## Tuning the mean nearest-neighbour distance of Ga3InSe3S (P3m1) by pressure

Using UPET 0.3.1 with PET-OMat-S+D3(BJ), runs at several values of the pressure are made until the mean nearest-neighbour distance of Ga3InSe3S (P3m1) is within 0.002 Å of 2.473 Å. Runs are available only at the following settings: 0, 1, 2, 3 and 4 GPa.

The first run, at 0 GPa, gives 2.494 Å. At this point the value is too high. We know that pressure usually brings the atoms closer together. Following that, the next choice is 1 GPa, and the result is 2.483 Å. A linear estimate based on the last two runs suggests 1.9 GPa. Since 2 GPa is the nearest setting available, that is where the next run goes. It gives 2.473 Å. That is within the tolerance of the target, so the search ends after three runs in total.